Among 11 crystals of space group I-4m2, a crystal with a band gap within 0.040 eV of 0.781 eV is sought. Each candidate is calculated in turn with PBE, using VASP.

The table below lists the mean nearest-neighbour distance of each candidate from earlier calculations.

```
candidate,mean nearest-neighbour distance (Å)
K2TiPbO4,2.257
YSc2AlN4,2.191
ScInGeTe4,2.950
AlNiAu,2.573
B8BiSb3As4,2.165
YSc2InN4,2.264
AlIn2As2N,2.370
ScAl2Ga4AsN8,1.963
YSc2GaN4,2.248
Si2Pb,2.557
HfSi2PbO8,1.737
```

The choice is guided by earlier results for crystals of space group I-4m2, in which a larger mean nearest-neighbour distance mostly coincides with a smaller band gap. A first calculation for K2TiPbO4 gives 0.908 eV. Above the target, the search moves to a larger mean nearest-neighbour distance and takes AlIn2As2N (2.370 Å). This gives 0.000 eV. A straight line through the last two results puts the target at a mean nearest-neighbour distance of about 2.273 Å. Of the remaining candidates, YSc2InN4 comes nearest (2.264 Å) and gives 0.782 eV. This result lies within the tolerance, so this crystal is the one looked for.